# The lattice parameter a of HfTiSe4 (single layer) as a function of share of Se replaced by Te

The question for HfTiSe4 (single layer) is at which share of Se replaced by Te its lattice parameter a reaches 3.8627 Å, within 0.0100 Å. We answer it with PBE calculations in VASP 6.6.1. We cannot choose the setting freely, because runs are possible only at 0, 25, 50, 75 and 100 %.

A first calculation at 50 % yields 3.7342 Å. This value lies below the target. One run alone does not tell us in which direction to go, so we try 25 % next and obtain 3.6937 Å. The last step went the wrong way, so the next run is at 75 %, on the other side. It gives 3.8061 Å. The direction is right, but the target has not been reached. The next run, at 100 %, yields 3.8563 Å. This result is close enough to the target of 3.8627 Å, and the search stops after four runs.